Adjusting biaxial strain in the (100) plane to reach a specified volume per atom in AlCu6Ge (Pmm2)

At which biaxial strain in the (100) plane does the volume per atom of AlCu6Ge (Pmm2) reach 12.480 Å³, within 0.020 Å³? Calculations with SevenNet-l3i5 in SevenNet 0.13.0 are used to find it. Only the settings -2, -1, 0, +1 and +2 % are available for runs.

Starting at 0 % gives 12.583 Å³. Because stretching a crystal usually gives it more volume, a value that is too high calls for a move toward -2 %. That run gives 12.392 Å³. The last two results, joined by a straight line, reach the target at about -1.1 %. At -1 %, the nearest available setting, the result is 12.486 Å³. This matches the target within tolerance. Three runs in total.